## Screening point defects in crystals that contain barium for a given change in volume per atom

The question here is which of 13 point defects in crystals that contain barium has a change in volume per atom of 1.847 %, within 0.100 %. The change in volume per atom was calculated with r2SCAN in VASP, for one candidate at a time. The table below gives the distance to the site's neighbours for each candidate, as obtained in earlier calculations.

| candidate | crystal structure | defect | mean distance to neighbours (Å) |
|---|---|---|---|
| BaAgAs | P6_3/mmc | Si-doped, cell of 24 atoms | 2.543 |
| BaZnSO | Cmcm | La-doped, cell of 32 atoms | 2.544 |
| BaCl2 | fluorite | Na-doped, cell of 24 atoms | 3.126 |
| BaRh2As2 | I4/mmm | 10% Pt | 2.516 |
| Ba2ZrSnO6 | P4/mmm | Bi-doped, cell of 40 atoms | 2.177 |
| Ba3SeS2 | P-6m2 | 8.33% La | 3.047 |
| BaFe2AsP | I4mm | Sr-doped, cell of 25 atoms | 3.629 |
| BaNiO2 | Cmcm | 25% Al | 1.850 |
| Ba2YCu3O6 | P4/mmm | 8.33% C | 1.585 |
| BaIF | P4/nmm | 12.5% S | 3.928 |
| BaTiO3 | P4mm | 12.5% Mg | 2.112 |
| BaCuO2 | Cmcm | 25% N | 1.834 |
| Ba3HfTi2O9 | Amm2 | 11.1% N | 2.033 |

Among point defects in crystals that contain barium, a larger distance to the site's neighbours mostly goes with a smaller change in volume per atom, according to earlier results. This guides which candidate to try next. We started with Ba3HfTi2O9 with 11.1% N, which gives 0.896 %. The result falls short of the target, which points to a crystal with a smaller distance to the site's neighbours. For Ba2YCu3O6 with 8.33% C, with 1.585 Å, the value is 2.184 %. A straight line through the last two results puts the target at a distance to the site's neighbours of about 1.702 Å. Of the candidates left, BaCuO2 with 25% N comes nearest (1.834 Å), and it gives 1.901 %. BaCuO2 with 25% N meets the target with 1.901 %, after three runs.